Determination of the pressure at which Li2TaSbO6 (R3) attains a prescribed maximum zone-centre phonon frequency without LO shift

The pressure at which the maximum zone-centre phonon frequency without LO shift of Li2TaSbO6 (R3) attains 822.57 cm⁻¹, to within 2.00 cm⁻¹, is to be determined. For this purpose, calculations are carried out with PBE using VASP. The settings open to calculation are restricted to 0, 3, 6, 9 and 12 GPa.

A value of 870.86 cm⁻¹ results from the first run, at 12 GPa. A value that is too high was obtained in the first run, which used the end point of the range of settings. The remaining settings all lie on one side of it, and 9 GPa is taken next. It gives 859.85 cm⁻¹. A straight line through the last two runs reaches the target at about -1.2 GPa. The nearest available setting is 0 GPa, which gives 822.25 cm⁻¹. With this result the target of 822.57 cm⁻¹ is reached within the tolerance, and the search is ended.